## The density of AlAsO4 (P3_121) as a function of share of As replaced by P

At which share of As replaced by P does AlAsO4 (P3_121) have a density of 2.804 g/cm³, within 0.040 g/cm³? Calculations with PBEsol in Quantum ESPRESSO 7.5 provide the answer. The calculations can only be run at the following settings: 0, 33.3, 66.7 and 100 %.

A first calculation at 100 % yields 2.568 g/cm³. Since the first run, made at the end of the range, gave a value that was too low, every setting that could raise it lies on the same side. We take 33.3 % next and find 3.067 g/cm³. The linear estimate from the last two runs is about 68 %. The nearest available setting is 66.7 %, and there the value is 2.822 g/cm³. Since this lies within the tolerance, no further runs are needed. In total the search took three runs.